# Finding the strain along [0001] under uniaxial stress at which MnGeO3 (R-3) reaches a set density

The task is to find the strain along [0001] under uniaxial stress at which MnGeO3 (R-3) has a density of 5.719 g/cm³, within 0.005 g/cm³. The runs use PBEsol in Quantum ESPRESSO. Only the following settings are available: -3.6, -2.4, -1.2 and 0 %.

A first calculation at 0 % yields 5.618 g/cm³.

Here the value is too low. It is known that stretching a crystal usually lowers its density, so -1.2 % is chosen next. The run gives 5.652 g/cm³.

Next comes -3.6 %, the available setting nearest to -3.6 %, where a straight line through the last two runs reaches the target. It gives 5.721 g/cm³.

Here the result meets the target of 5.719 g/cm³ within the tolerance, and the search is finished.